## Adjusting the biaxial strain in the (001) plane to obtain the required density in CoNi2Pd3 (Amm2)

Using MACE with MACE-MPA-0, a series of runs is made to locate the biaxial strain in the (001) plane at which the density of CoNi2Pd3 (Amm2) matches 9.875 g/cm³ to within 0.020 g/cm³. Calculations can be run only at the following settings: 0, +1, +2 and +3 %.

Starting at +1 % yields 10.109 g/cm³. The value so far is too high. Since stretching a crystal usually lowers its density, the next setting lies on the side this indicates, and +2 % gives 9.998 g/cm³. On a linear estimate from the two most recent runs, the target lies near +3.1 %. A run at +3 %, the nearest available setting, gives 9.883 g/cm³. The result is within tolerance, which concludes the search.